We searched 9 crystals of the CsCl type for one with a minimum direct gap of 2.004 eV, to within 0.100 eV. Candidates were calculated one after the other with TPSS in VASP.

The table below gives the volume per atom for each candidate, as obtained in earlier calculations.

| candidate | volume per atom (Å³) |
|---|---|
| InBr | 30.503 |
| CsI | 50.761 |
| InI | 36.335 |
| NaI | 33.204 |
| RbBr | 36.968 |
| RbI | 45.355 |
| TlBr | 31.855 |
| CsBr | 42.075 |
| TlI | 37.850 |

The choice is guided by earlier results for crystals of the CsCl type: those with a larger volume per atom mostly also have a larger minimum direct gap.

1. We started with RbBr, which gives 4.447 eV.
2. This is above the target, so we turned to InBr, whose volume per atom of 30.503 Å³ is smaller. Its result is 0.914 eV.
3. A linear estimate from the last two results places the target near a volume per atom of 32.498 Å³. The closest remaining candidate is TlBr, at 31.855 Å³, which gives 1.945 eV.

This crystal therefore meets the requirement, and no further candidates need to be calculated.